Among 12 crystals that contain chlorine, we look for one with a density of 7.95 g/cm³ within 0.10 g/cm³. rev-vdW-DF2 calculations in VASP 6.6.1 handle one candidate after the other.

Below, we list the mean atomic mass that is already known for each candidate.

| candidate | mean atomic mass (u) |
|---|---|
| Na2ICl (Amm2) | 52 |
| MnCdCl4 (C2/m) | 52 |
| TiClO (Pmmn) | 33 |
| CrFeCl4 (Cm) | 42 |
| IrTe6Cl3 (R-3c) | 106 |
| ReCl6 (R-3) | 57 |
| Cr3InCl4O4 (Fmm2) | 40 |
| ZrHfCl8 (P2) | 55 |
| CrCoBr3Cl3 (R3) | 57 |
| HfCl3 (P-31m) | 71 |
| NbBiCl (P3m1) | 112 |
| YCl (R-3m) | 62 |

The search draws on a trend from earlier results: crystals that contain chlorine with a higher mean atomic mass mostly have a higher density. The first candidate is TiClO, with a density of 3.41 g/cm³. To raise the value, the next candidate is NbBiCl, with a higher mean atomic mass of 112 u. It gives 7.98 g/cm³. This is the crystal the search looks for, so the search stops.